# Matching a target maximum zone-centre phonon frequency without LO shift within crystals that contain indium

The question here is which of 11 crystals that contain indium has a maximum zone-centre phonon frequency without LO shift of 293.3 cm⁻¹, within 20.0 cm⁻¹. We calculate the maximum zone-centre phonon frequency without LO shift for one candidate at a time with PBEsol in VASP. We start from the bulk modulus of the candidates, which earlier calculations have already provided.

| candidate | structure | bulk modulus (GPa) |
|---|---|---|
| In2CdS4 | I-4 | 30.10 |
| InCuSe2 | I-42d | 62.96 |
| Ga2InAsP2 | Cm | 73.11 |
| InFe3C | Pm-3m | 230.72 |
| KInTe2 | I4/mcm | 19.24 |
| Y2GaInN4 | P2/m | 176.78 |
| AlGaInN3 | Imm2 | 172.47 |
| AlIn2AsP2 | I-4m2 | 69.00 |
| InAsO4 | I4_1/a | 157.63 |
| In4NiAg | P4/mmm | 75.27 |
| GaIn2P3 | P3m1 | 70.63 |

Earlier results for crystals that contain indium show that those with a higher bulk modulus mostly have a higher maximum zone-centre phonon frequency without LO shift. We use that to pick the next candidate. We start with AlIn2AsP2, which gives 394.6 cm⁻¹. Too high, so the next candidate should have a lower bulk modulus. We take In2CdS4 (30.10 GPa) and get 319.0 cm⁻¹. To bring the value down, we choose a crystal with a lower bulk modulus, namely KInTe2 (19.24 GPa). The result is 183.5 cm⁻¹. We stopped here without a match. Going by the results so far and the rule we searched with, the crystal we want should have a bulk modulus between 19.24 GPa and 30.10 GPa, but none of the untried candidates falls in that range. The closest we got was In2CdS4, at 319.0 cm⁻¹.